This section concerns the pressure needed for the c-axis product of resistivity and mean free path of ScB2 (P6/mmm) to reach 11.13 ×10⁻¹⁶ Ω m², within a tolerance of 0.01 ×10⁻¹⁶ Ω m². I ran PBE calculations in GPAW 26.7.0 at successive settings. Calculations can be carried out only at the following settings: 0, 3, 6 and 12 GPa.

I started the search at 0 GPa, which gave 11.42 ×10⁻¹⁶ Ω m². Starting from an extreme setting gave a value that was too high. With every remaining setting on one side, 6 GPa was tried next, and the result was 11.25 ×10⁻¹⁶ Ω m².

From a linear estimate through the last two points, the target should lie at roughly 10.2 GPa. I chose 12 GPa as the nearest available setting, which gave 11.13 ×10⁻¹⁶ Ω m². The result agrees with the target within the tolerance, and the search was complete after three runs.